Finding the pressure that gives TaRuPb2O6 (P4/mmm) the lattice parameter c we want

Our goal here is a lattice parameter c of 7.8878 Å for TaRuPb2O6 (P4/mmm), within 0.0090 Å. We vary the pressure and calculate each setting with r2SCAN in VASP. We can only run calculations at 0, 5, 10 and 15 GPa, so those are the settings we have to work with.

Running first at 0 GPa, we get 8.0208 Å.

Right now we are too high. Here the physics helps: pressure usually shortens the lattice parameters. That points us to 5 GPa, which gives 7.9516 Å.

A straight line through our last two results says about 9.6 GPa. We pick 10 GPa, the setting nearest to it, and get 7.8895 Å.

We now hit 7.8878 Å within the tolerance, which finishes the search after three runs.